Here the goal is an effective hole mass of 0.24 mₑ, to within 0.02 mₑ, among 8 crystals of space group Amm2. I did the calculations one by one with GLLB-SC in GPAW 26.7.0. Before these calculations, the geometries had already been relaxed with r2SCAN.

Earlier calculations give the band gap of each candidate, listed in the table below.

| candidate | band gap (eV) |
|---|---|
| Ga2In2AsP3 | 1.28 |
| PbZrO3 | 4.79 |
| SnPbO3 | 2.87 |
| Si22SnC | 0.73 |
| ZnCd3Te2Se2 | 1.07 |
| Al2In2AsP3 | 2.44 |
| Hf2SnPbO6 | 4.16 |
| GaIn3P4 | 1.30 |

For crystals of space group Amm2, earlier results show that those with a larger band gap mostly have a larger effective hole mass, so I used that to guide the choice.

I started with Al2In2AsP3, which gives 0.28 mₑ. With the value too high, the next candidate is Ga2In2AsP3, with a smaller band gap (1.28 eV). It yields 0.18 mₑ. To bring the value up, GaIn3P4 is chosen for its larger band gap (1.30 eV). Result: 0.21 mₑ. After three runs, I have to stop here without a match. Going by the results so far and the rule I used to choose candidates, the crystal I'm after should have a band gap between 1.30 eV and 2.44 eV, but none of the candidates I haven't tried yet falls in that range. The closest I got was 0.21 mₑ for GaIn3P4.